The question is which of 9 crystals of space group Pmc2_1 has a band gap of 1.18 eV, within 0.04 eV. The band gap is calculated with r2SCAN+rVV10 in VASP, one candidate at a time. All structures were first relaxed with rev-vdW-DF2 and then used for these calculations.

The search can draw on the mean atomic mass, which is known for every candidate:

```
candidate  mean atomic mass (u)
WCl2O2                     57.3
Ge2TeSe                    88.0
Ge2SeS                     64.1
WMoTe3S                   115.8
HfWO5                      63.2
GeSnS2                     63.9
ZrWO5                      50.7
Sn2TeSe                   111.0
TiWO5                      44.5
```

Earlier results for crystals of space group Pmc2_1 show that those with a higher mean atomic mass mostly have a smaller band gap, and this guides the choice of candidates.

1. First, Ge2SeS is calculated, giving a band gap of 1.06 eV.
2. With the result below the target, the search moves to a lower mean atomic mass and takes HfWO5 (63.2 u), which gives 1.21 eV.

The search therefore ends here, with this crystal as the one sought.